### Identifying, among crystals that contain lead, a crystal with the required formation energy

To identify, among 13 crystals that contain lead, a crystal with a formation energy of -1.52 eV/atom to within 0.10 eV/atom, WC calculations in SIESTA 5.4.2 are carried out for one candidate after another. The following table lists the known mean atomic mass of all candidates.

```json
[
  {"candidate": "SrPb3", "structure": "Cu3Au type", "mean atomic mass (u)": 177.3},
  {"candidate": "SrTi2PbO6", "structure": "P4mm", "mean atomic mass (u)": 48.7},
  {"candidate": "SrHfNbPbO6", "structure": "F-43m", "mean atomic mass (u)": 66.2},
  {"candidate": "La4Sn2Pb", "structure": "I-42d", "mean atomic mass (u)": 142.9},
  {"candidate": "ZnPbTeSe", "structure": "P3m1", "mean atomic mass (u)": 119.8},
  {"candidate": "BaPb3", "structure": "R-3m", "mean atomic mass (u)": 189.7},
  {"candidate": "VPb3N3", "structure": "Cmcm", "mean atomic mass (u)": 102.1},
  {"candidate": "HfPbO3", "structure": "cubic perovskite", "mean atomic mass (u)": 86.7},
  {"candidate": "PbTiO3", "structure": "P4mm", "mean atomic mass (u)": 60.6},
  {"candidate": "BaPb2", "structure": "CdI2 type", "mean atomic mass (u)": 183.9},
  {"candidate": "LaSnPb2", "structure": "P4/mmm", "mean atomic mass (u)": 168.0},
  {"candidate": "SrPb3O4", "structure": "Pm-3m", "mean atomic mass (u)": 96.7},
  {"candidate": "PdPb2", "structure": "I4/mcm", "mean atomic mass (u)": 173.6}
]
```

Earlier results for crystals that contain lead show that those with a higher mean atomic mass mostly have a higher formation energy, and this guides the choice of candidate.

The first candidate is SrPb3, whose formation energy comes out at -0.44 eV/atom.

The next candidate, ZnPbTeSe, has a lower mean atomic mass, namely 119.8 u, since the last result was too high. Its value is -0.28 eV/atom.

Against expectation, ZnPbTeSe lies further from the target than before, which shows that the mean atomic mass alone does not decide the outcome. We proceed with the search. To lower the result, a candidate with a lower mean atomic mass is needed, and PbTiO3 (60.6 u) is calculated next, giving -2.57 eV/atom.

The two most recent results, taken as lying on a straight line, indicate a mean atomic mass of approximately 87.7 u. HfPbO3, with 86.7 u, is closest to this and yields -2.69 eV/atom.

That HfPbO3 moves the result away from the target indicates that the mean atomic mass is only a partial guide. The search is continued. As the result falls short of the target, the next candidate should have a higher mean atomic mass. VPb3N3, with 102.1 u, yields 0.00 eV/atom.

Joining the last two results by a straight line suggests a mean atomic mass near 93.4 u. Among those left, SrPb3O4 (96.7 u) is the nearest and gives -1.54 eV/atom.

The result agrees with the target of -1.52 eV/atom to within the tolerance, so this crystal is the one required.